Among 12 crystals that contain nitrogen, I searched for one whose minimum direct gap is 1.2 eV to within 0.1 eV. Each candidate was calculated separately with PBE in ABINIT 10.8.3. All structures used here had first been relaxed with PBEsol.

The table below lists the mean atomic mass of each candidate, which was already known.

```
candidate  structure  mean atomic mass (u)
Al7InN8           Cm                 25.98
Na2NbNO6         R32                 24.89
YScInN3         P3m1                 48.45
AlGa2N3         Immm                 34.74
Li4PC2N3        Amm2                 12.48
AlB3N4         P-43m                 14.43
YAl2InN4        Pmmm                 39.21
LuCuIN          P3m1                 94.86
AlBAsN           R3m                 31.68
ScInN2        P4/mmm                 46.95
HfGe5N8         R-3m                 46.69
Al3InN4         P3m1                 31.47
```

To choose among the candidates, I rely on earlier results for crystals that contain nitrogen, which show that those with a higher mean atomic mass mostly have a smaller minimum direct gap. I started with ScInN2 and obtained 0.9 eV. Since the value falls short of the target, I took YAl2InN4, whose mean atomic mass is lower at 39.21 u. The result was 1.2 eV. That matches the target of 1.2 eV within the tolerance, so this is the crystal I was after.